### Finding the biaxial strain in the (0001) plane that sets the maximum zone-centre phonon frequency without LO shift of Be3CS (P3m1)

This search looks for the biaxial strain in the (0001) plane at which the maximum zone-centre phonon frequency without LO shift of Be3CS (P3m1) comes to 764.40 cm⁻¹, within 2.00 cm⁻¹. Each run uses PBE+D3(BJ) in VASP. Only the values -3.6, -2.4, -1.2 and 0 % can be sampled in the calculations.

The first run, at 0 %, gives 744.52 cm⁻¹.

Run one used the outermost setting, and the value came out too low. The remaining settings are all on one side. The search moved to -2.4 %. This run gave 765.39 cm⁻¹.

At -2.4 %, the value is 765.39 cm⁻¹. This meets the target of 764.40 cm⁻¹. The search took two runs.